Among 11 crystals that contain titanium, the one with a maximum zone-centre phonon frequency without LO shift of 285.3 cm⁻¹, within 20.0 cm⁻¹, is sought. The maximum zone-centre phonon frequency without LO shift is calculated with LDA in GPAW for one candidate at a time. The mean nearest-neighbour distance of each candidate, known from earlier calculations, is listed below.

```
candidate	structure	mean nearest-neighbour distance (Å)
Ti2CuMo	Heusler	2.64
TiAlCu	I4mm	2.56
TiTaCu2	Heusler	2.62
TiSiO4	Cmmm	1.82
TiPt	CsCl type	2.70
Ti2RuMo	Heusler	2.65
TiAlAu	half-Heusler	2.59
PbTiO3	R3m	1.98
TiSe2	CdI2 type	2.51
Ti2CuRu	P4/mmm	2.61
HfTiN2	P-6m2	2.15
```

For crystals that contain titanium, it is known from earlier results that a larger mean nearest-neighbour distance is mostly accompanied by a lower maximum zone-centre phonon frequency without LO shift. This trend is used to select the next candidate.

The search starts with TiTaCu2, which gives 240.7 cm⁻¹. This result is below the target, so a crystal with a smaller mean nearest-neighbour distance is taken next: TiAlCu, whose mean nearest-neighbour distance is 2.56 Å. It gives 313.0 cm⁻¹. From the last two results, a linear estimate points to a mean nearest-neighbour distance of roughly 2.58 Å. Among those left, TiAlAu is closest with 2.59 Å. It returns 286.3 cm⁻¹. The search ends here, since this crystal reaches the target of 285.3 cm⁻¹ within the tolerance after three runs.